The aim here is to find the biaxial strain in the (010) plane at which Si2GeSn3N8 (Pm) attains a mean nearest-neighbour distance of 1.855 Å, to within 0.001 Å. The mean nearest-neighbour distance is computed with PET-OMat-S+D3(BJ) in UPET 0.3.1. No settings other than -1.5, -0.75, 0, +0.75 and +1.5 % were considered in the runs.

A first calculation at 0 % gives a value of 1.844 Å.

The current value is too low, and the physics offers a clear guide here: stretching a crystal usually moves its atoms apart. Following this, the search turns to +1.5 %, where the value is 1.855 Å.

The value falls within the tolerance, and the search stops here, having used two runs.